Finding the biaxial strain in the (001) plane that gives Au2Pb (cubic Laves) a chosen mean nearest-neighbour distance

This entry seeks the biaxial strain in the (001) plane at which Au2Pb (cubic Laves) has a mean nearest-neighbour distance of 2.9381 Å. A deviation of 0.0020 Å is accepted. The runs use EAM in LAMMPS. Each run must use one of the settings -1.5, -1, -0.5 and 0 %.

The first run, at -0.5 %, gives 2.9663 Å. The value so far is too high. It is known that stretching a crystal usually moves its atoms apart. The next setting is chosen on the side this points to. That setting is -1.5 %. It gives 2.9390 Å. This is close enough to the target. No further runs are needed.